## The uniaxial stress of HfNbCN (R3m) as a function of strain along [1-100] under uniaxial stress

The task is to find the strain along [1-100] under uniaxial stress at which HfNbCN (R3m) has a uniaxial stress of 10.41 GPa, to within 1.00 GPa. Calculations with LDA, run in VASP, are used for this. Only the settings -3, -1.5, +1.5 and +3 % can be computed.

The search starts at -1.5 %. The result there is -7.02 GPa.

The current value is too low, and more stretching needs more tensile stress. Accordingly, +1.5 % is chosen next. It gives 6.79 GPa.

The last step went in the right direction but not far enough. The next run is at +3 %, further on, and gives 13.25 GPa.

No setting meets the target. The target of 10.41 GPa lies between the results for +1.5 % and +3 %, which are neighbouring settings, but neither result is within the tolerance. The closest is +3 %, with 13.25 GPa. A straight line between the two results reaches 10.41 GPa at about +2.3 %.